The aim of this search is to find the biaxial strain in the (100) plane at which the in-plane stress of PdSn (Pnma) reaches 1.014 GPa, within 0.200 GPa. Each run is a PBEsol calculation in CP2K. The set of settings for which runs can be carried out is fixed to -2, -1, +1 and +2 %.

The starting point is -1 %, and the result there is -1.014 GPa. So far the value is too low. It is known that more stretching needs more tensile stress, and this points to +1 % as the next setting. The run there returns 0.898 GPa. This result is within the tolerance, so the search ends here.